# Biaxial strain in the (0001) plane needed for a given volume per atom in GeSn2Te3 (P-3m1)

This search varies the biaxial strain in the (0001) plane for GeSn2Te3 (P-3m1). The target is a volume per atom of 31.011 Å³, give or take 0.060 Å³. The calculations use MACE-MPA-0 in MACE. The settings available for runs are -2, -1, 0, +1 and +2 %, and no others.

At 0 %, the first run yields 30.721 Å³. The value so far is too low. We know that stretching a crystal usually gives it more volume. This points to +1 % as the next setting. It gives 30.997 Å³. The tolerance is met, so the search ends. It took two runs in total.